Among 11 films that contain gallium, one with a work function of 4.8 eV within 0.1 eV is sought. Candidates are calculated one after another using PBEsol in GPAW. Values of mean nearest-neighbour distance for the candidates, obtained in earlier calculations, are collected in the table below.

| candidate | crystal structure | film | mean nearest-neighbour distance (Å) |
|---|---|---|---|
| Ga2Te3(11-20) | R-3m | 6.1 Å | 2.711 |
| BaSrAlGa3(11-20) | P3m1 | 6.6 Å | 2.827 |
| Al4Ga5Sn(10-10) | – | 8 Å, Sn at the surface | 2.764 |
| Ga2Au(111) | antifluorite | 7.0 Å | 2.616 |
| LuGa3(111) | Cu3Au type | 12.0 Å | 2.865 |
| CaGa(100) | Cmcm | 3.9 Å | 2.758 |
| GaNi2As(100) | Pmn2_1 | 5.1 Å | 2.311 |
| Al5Ga2Cu7(11-20) | – | 10 Å, Ga at the surface | 2.482 |
| LiGaGe(11-20) | P6_3mc | 8.4 Å | 2.562 |
| Al2GaInTe3Se(010) | Immm | 11.7 Å | 2.797 |
| GaCoAgSb(100) | Pmn2_1 | 9.4 Å | 2.480 |

The choice of candidates rests on a trend seen in earlier results for films that contain gallium, where a larger mean nearest-neighbour distance mostly comes with a smaller work function.

LiGaGe(11-20) is taken first and gives 3.8 eV. A result below the target calls for a crystal with a smaller mean nearest-neighbour distance. The next candidate, GaNi2As(100) (2.311 Å), gives 4.8 eV. This crystal thus meets the target of 4.8 eV within the tolerance and ends the search after two runs.